**Searching crystals that contain selenium for a chosen band gap**

This page tracks a search among 12 crystals that contain selenium. The goal is a band gap of 1.03 eV, give or take 0.05 eV. Candidates are calculated one by one with r2SCAN+D3(BJ) in GPAW 26.7.0. The crystal structures were relaxed beforehand with PBE+D3(BJ). We list the mean atomic mass of each candidate, which is already known.

```
candidate      structure  mean atomic mass (u)
Ga5InSe4S2            Cm                 70.29
GaIn2Se2S             Cm                 81.56
CaSe2             I4/mmm                 66.01
GaInSe2               Cm                 85.62
BiSbTeSe2            R3m                123.26
MgIn2Se4          spinel                 81.40
AuSe3             P4/mmm                108.47
GaInSe2            P-6m2                 85.62
Al2In4Se3S3           Cm                 70.53
Ga3In9TeSe9S2       P31m                 89.38
SeS                   P1                 55.52
Bi6Te5Se            P3m1                164.24
```

Earlier results for crystals that contain selenium show a trend. Those with a higher mean atomic mass mostly have a smaller band gap. We use this to guide the choice.

The first candidate is BiSbTeSe2. Its band gap comes out as 0.56 eV.

Below target. The next choice is GaInSe2 (Cm), with a lower mean atomic mass of 85.62 u. Its result is 0.91 eV.

A linear estimate from the last two points suggests a mean atomic mass near 72.71 u. The closest remaining crystal is Al2In4Se3S3, at 70.53 u. The result is 1.57 eV.

A straight line through the last two points hits the target near a mean atomic mass of 82.88 u. The best remaining match is GaIn2Se2S, at 81.56 u. Its result is 1.01 eV.

This crystal meets the target of 1.03 eV within the tolerance. We stop here, after four runs.